At which biaxial strain in the (0001) plane does the mean nearest-neighbour distance of CoNiSe2 (P-3m1) reach 2.481 Å, within 0.003 Å? We answer this with calculations using PET-OMat-S in UPET. Runs are available at -1, 0, +1 and +2 % and at no other settings.

We start at 0 % and get 2.460 Å.

The result is too low, and stretching a crystal usually moves its atoms apart. Following that, we choose +2 % for the next run and obtain 2.486 Å.

Now the target is bracketed by 0 % and +2 %. A run at +1 %, between the two, gives 2.472 Å.

The search ends without a match. The settings +1 % and +2 % sit next to each other, and the target of 2.481 Å falls between their results, yet both miss the tolerance. Of the two, +2 % comes closest with 2.486 Å. If we draw a straight line between the two results, it meets the target at roughly +1.6 %.